**Search among crystals of three elements for a given formation energy**

Among 11 crystals of three elements, one with a formation energy of −1.76 eV/atom, within 0.10 eV/atom, is to be found. Candidates are calculated one at a time with r2SCAN in the unnamed code.

Known mean nearest-neighbour distance of the candidates, from previous calculations:

| candidate | mean nearest-neighbour distance (Å) |
|---|---|
| TaNiGe (P6_3mc) | 2.4674 |
| MgSb2O6 (C2/m) | 1.9332 |
| Ta2SiC (Pmc2_1) | 2.2247 |
| NaTe2O6 (Fd-3m) | 2.1014 |
| Ga6SbAs5 (P3m1) | 2.4639 |
| Ir4SiGe (P-6m2) | 2.5144 |
| HfTi3O8 (P-42m) | 1.9009 |
| ZrTiO4 (Pmn2_1) | 1.8877 |
| AlIn2Sb3 (P-3m1) | 2.9449 |
| TaSiC2 (P6_3mc) | 1.9606 |
| Ag6RhIr (P-6m2) | 2.8247 |

Earlier results for crystals of three elements show that those with a larger mean nearest-neighbour distance mostly have a higher formation energy. This was used to guide the choice.

First candidate: TaSiC2. Result: −0.01 eV/atom. Since the last value exceeds the target, a candidate with a smaller mean nearest-neighbour distance is chosen. ZrTiO4 (1.8877 Å) gives −3.38 eV/atom. Linear estimate: a mean nearest-neighbour distance of about 1.9227 Å. Nearest remaining candidate: MgSb2O6, at 1.9332 Å. Result: −1.74 eV/atom. The crystal sought has been found.